The volume per atom of Zr3NbMo2N6 (Cm) depends on the biaxial strain in the (010) plane. Runs with PBEsol in VASP 6.6.1 are used to find where it comes to 11.346 Å³, within 0.010 Å³. Runs can only be done at -1, -0.5, 0, +0.5 and +1 %. Nothing in between is available.

We start at 0 % and obtain 11.195 Å³. So far the result is too low. It is known that stretching a crystal usually gives it more volume. This points to +0.5 % as the next setting, and it gives 11.268 Å³.

Joining the last two results by a straight line gives about +1.03 % for the target. At +1 %, the nearest setting, the result is 11.341 Å³. This meets the tolerance, which ends the search after three runs.